For Li2O (antifluorite), the volume per atom is varied until the pressure comes to -8.2 GPa within 0.4 GPa. Runs use VASP with LDA. Runs are possible only at 7.521, 7.552, 7.561, 7.978, 8.164, 8.212, 8.344 and 9.491 Å³.

The first run, at 8.164 Å³, gives -6.4 GPa. The current value is too high. Since a smaller volume means a higher pressure, the next run uses 9.491 Å³, which gives -13.9 GPa. The linear estimate from the last two runs is about 8.482 Å³. The next run uses the nearest available setting, 8.344 Å³, and gives -7.9 GPa. This is within the tolerance, so the search ends.